The aim is to find the pressure at which the lattice parameter c of AlIn2N3 (P-3m1) reaches 7.7942 Å, within 0.0050 Å. Calculations with revPBE+D3(BJ) in CP2K are used to answer this. Calculations are available only at the settings 0, 2, 4 and 8 GPa.

Starting at 8 GPa, the calculation produces 7.7236 Å. The value so far is too low. Since pressure usually shortens the lattice parameters, the next run used 4 GPa, which gave 7.7676 Å. A linear estimate from the last two results places the target near 1.6 GPa. The closest setting that can be used is 2 GPa, and it yields 7.7912 Å. This meets the target of 7.7942 Å within the tolerance, and the search concludes after three runs.

The following table summarizes every run in the order in which it was performed.

<table>
<tr><th>pressure (GPa)</th><th>c (Å)</th></tr>
<tr><td>8</td><td>7.7236</td></tr>
<tr><td>4</td><td>7.7676</td></tr>
<tr><td>2</td><td>7.7912</td></tr>
</table>